**Finding the strain along [010] under uniaxial stress that gives TiCoPt2Si4 (Pm) a target transverse strain**

For TiCoPt2Si4 (Pm), we seek the strain along [010] under uniaxial stress at which the transverse strain equals -0.3 % within 0.1 %, using MACE-MPA-0 calculations in MACE 0.3.16. For reference, the available settings are -1.5, -0.75, +0.75 and +1.5 %, and no others.

At +1.5 %, the first calculation yields -0.6 %. The value so far is too low. Since a crystal that is stretched in one direction usually shrinks across it, the next run moves to -0.75 %, which gives 0.3 %.

A straight line through the last two runs reaches the target at about +0.75 %. The nearest available setting is +0.75 %, which gives -0.3 %. The value is now close enough to -0.3 %, and the search ends after three runs.